### Density of states near the Fermi level among crystals of space group Amm2

The question: which of 9 crystals of space group Amm2 has a density of states near the Fermi level of 0.19 states/eV per atom, within 0.02 states/eV per atom? The density of states near the Fermi level is calculated with LDA in SIESTA, for one candidate at a time. Earlier calculations give the volume per atom of each candidate. They are listed below.

| candidate | volume per atom (Å³) |
|---|---|
| Co3Cu3W2 | 11.51 |
| TiNbSi4 | 14.03 |
| IrMoO5 | 12.64 |
| Zr2Pb2Te3Se3 | 30.90 |
| WMoO5 | 12.87 |
| Co2Ru | 11.01 |
| Al3NiCuRh | 12.31 |
| Ti6BC3 | 10.39 |
| Ca2Zr2Te3Se3 | 29.64 |

Earlier results for crystals of space group Amm2 show a pattern. Those with a larger volume per atom mostly have a lower density of states near the Fermi level. This guides our choice. We begin with IrMoO5. It gives 0.26 states/eV per atom. The result is above the target. We move to TiNbSi4, with a larger volume per atom of 14.03 Å³. Its result is 0.41 states/eV per atom. The result for TiNbSi4 moved away from the target, against the rule of thumb. So the volume per atom is not all that counts. We carry on. A larger volume per atom should bring the value down. So we try Ca2Zr2Te3Se3, at 29.64 Å³. The result is 0.20 states/eV per atom. The search ends here. This crystal is the one.